We look for the biaxial strain in the (0001) plane that brings the band gap of AlGaCu2O4 (P-3m1) to 1.29 eV, within 0.01 eV, using PBE calculations in ABINIT 10.8.3. Before these calculations, each structure was relaxed with PBEsol. Runs are possible only at the following settings: -1.2, 0, +1.2 and +2.4 %.

The first run, at 0 %, gives 1.37 eV. The result exceeds the target. A second run, at +2.4 %, shows the direction and gives 1.28 eV. The result is close enough to 1.29 eV, and the search is complete after two runs.